### Finding the strain along [1-100] under uniaxial stress at which Al6C3N2 (R-3m) reaches a chosen uniaxial stress

This part asks at which strain along [1-100] under uniaxial stress the uniaxial stress of Al6C3N2 (R-3m) comes to −1.1 GPa, with a tolerance of 0.3 GPa. To answer this, calculations were run with r2SCAN in VASP. Calculations can only be carried out at the following settings: -1, -0.5, +0.5 and +1 %.

The search starts at +0.5 %, where the result is 1.3 GPa.

The current result is too high. From physics it is known that more stretching needs more tensile stress. Following this, the next run used −0.5 % and gave −1.1 GPa.

With this value inside the tolerance, the search is finished.